The task is to find which of 9 crystals of space group Imm2 has a minimum optical phonon frequency of 50.58 cm⁻¹, within 3.00 cm⁻¹. The minimum optical phonon frequency is calculated for one candidate at a time with PET-OMAD-S in UPET. Earlier calculations provide the bulk modulus for every candidate, as given in the following table.

```
candidate  bulk modulus (GPa)
Zn3TeSeS                   60
AlInBAs3                   76
Hg3TeSeS                   48
In5P3N2                    81
Si9Ge                      86
NbAs2PI2                   20
Zn2HgSe3                   58
Cd3TeSeS                   49
Ti3MoN2                   195
```

The choice is guided by a trend seen in earlier results for crystals of space group Imm2: where the bulk modulus is higher, the minimum optical phonon frequency is mostly higher as well.

Starting with AlInBAs3, the result was 54.72 cm⁻¹. The value lies above the target. The next calculation was for Zn3TeSeS, which has a lower bulk modulus (60 GPa), and the result was 52.87 cm⁻¹. This identifies the crystal in question, and no further candidates were examined.